NbMn2Al (Heusler): adjusting biaxial strain in the (001) plane to reach a set mean nearest-neighbour distance

To find the biaxial strain in the (001) plane at which the mean nearest-neighbour distance of NbMn2Al (Heusler) comes to 2.5976 Å within 0.0007 Å, we ran PBE calculations in GPAW. Only the settings -0.5, 0, +0.5 and +1 % were available for the runs.

The search began at +0.5 %. The result was 2.6017 Å. Because stretching a crystal usually moves its atoms apart and the last result was too high, the next setting followed directly: 0 %. Its run gave 2.5971 Å.

It lay within the tolerance, and the search stopped there. Interpolating between the runs put the exact value of 2.5976 Å at about +0.054 %.